## Which of the crystals that contain iodine has the wanted volume per atom

We seek, among 14 crystals that contain iodine, one with a volume per atom of 38.38 Å³ (tolerance 1.00 Å³). Candidates are calculated one by one with PET-OMat-S in UPET 0.3.1. Known values of mean atomic mass for the candidates:

```
candidate             mean atomic mass (u)
Pd2Sb2PI (P2_1)                        102
CsTlICl (P4mm)                         125
NaAg3I4 (P-43m)                        107
La5Si5I3 (C2/m)                         94
Sb2Se8I (I422)                          91
Cs3BiSbI9 (P3m1)                       134
Li2PdI6 (I4/mmm)                        98
AlI3O9 (P6_3)                           42
Cs2MnNiI6 (P-3m1)                      114
In2Tl2IBr2Cl (P4mm)                    120
Li3Sc2AlAs3I3 (P31m)                    62
In2Ag2IBr2Cl (P4mm)                     96
LaI3 (P6_3/m)                          130
Cs2LiSbI6 (Fm-3m)                      116
```

We are guided by earlier results for crystals that contain iodine: where the mean atomic mass is higher, the volume per atom is mostly larger as well.

Starting with LaI3, the calculated volume per atom is 41.40 Å³. Above target, so the next candidate has a lower mean atomic mass. This is CsTlICl, at 125 u, giving 48.43 Å³. CsTlICl does not follow the rule of thumb: its result lies further from the target. Other factors besides the mean atomic mass matter, and we continue. Since the value exceeds the target, we choose a lower mean atomic mass: Pd2Sb2PI (102 u), which gives 22.80 Å³. From the last two results, a straight line places the target at about 116 u in mean atomic mass. We take Cs2LiSbI6 (116 u) and obtain 44.52 Å³. The linear estimate for the mean atomic mass is about 112 u. The nearest candidate left is Cs2MnNiI6 (114 u), giving 41.02 Å³. Too high, so NaAg3I4 is tried next, with its lower mean atomic mass of 107 u. Result: 38.46 Å³. We have found the crystal matching 38.38 Å³, after six runs.